At which share of Br replaced by I does NaBrO3 (P2_13) have a band gap of 4.226 eV, within 0.030 eV? We answer this question with r2SCAN calculations in Quantum ESPRESSO. For the geometry, we rely on a prior relaxation with PBEsol. The calculations are possible at 0, 25, 50, 75 and 100 % and at no other setting.

At 50 %, our first run yields 4.323 eV. The value lies above the target. Since a single run does not tell us the direction, we try 25 % next and obtain 4.587 eV. The direction of the last step is wrong, so we go to the other side, to 100 %, where the result is 4.164 eV. The target lies between the results at 50 % and 100 %, so we run next at 75 %, between the two. This gives 4.240 eV. This lies within the tolerance of the target, so the search ends after four runs.